We search for the share of S replaced by Se at which the lattice parameter c of Cd2TeS (P3m1) reaches 7.25 Å within 0.01 Å, computing each run with PBEsol in VASP. The setup permits runs at 0, 33.3, 66.7 and 100 %. No intermediate or further settings enter the calculation.

The first run, at 33.3 %, gives 7.19 Å. The result falls short of the target. We test 66.7 % to learn which way the value moves and get 7.23 Å. Since the last step helps but does not reach the target, we move on to 100 % and find 7.28 Å. Neither 66.7 % nor 100 % gives a result within the tolerance, although the target of 7.25 Å lies between them and no setting exists in between. The closer of the two is 66.7 % with 7.23 Å. Drawing a straight line between both results, we estimate 80 %.